### Which pressure gives the wanted shortest interatomic distance for Mg2Ge (antifluorite)

This search looks for the pressure that gives Mg2Ge (antifluorite) a shortest interatomic distance of 2.708 Å. The tolerance is 0.008 Å. Each run uses PBEsol in the unnamed code. The search is limited to -2, -1, 0, 3, 5, 7.5 and 10 GPa. Runs cannot be made at any other setting.

First run: at 0 GPa, the value is 2.756 Å. So far the result is too high. Since pressure usually brings the atoms closer together, the search moves to 5 GPa. That run gives 2.683 Å.

A straight line through the last two runs reaches the target at about 3.3 GPa. The nearest available setting is 3 GPa. It gives 2.709 Å. With 2.709 Å at 3 GPa, the target of 2.708 Å is reached. That took three runs.

This table repeats each run described above. The rows keep the original order.

<table>
<tr><th>pressure (GPa)</th><th>shortest distance (Å)</th></tr>
<tr><td>0</td><td>2.756</td></tr>
<tr><td>5</td><td>2.683</td></tr>
<tr><td>3</td><td>2.709</td></tr>
</table>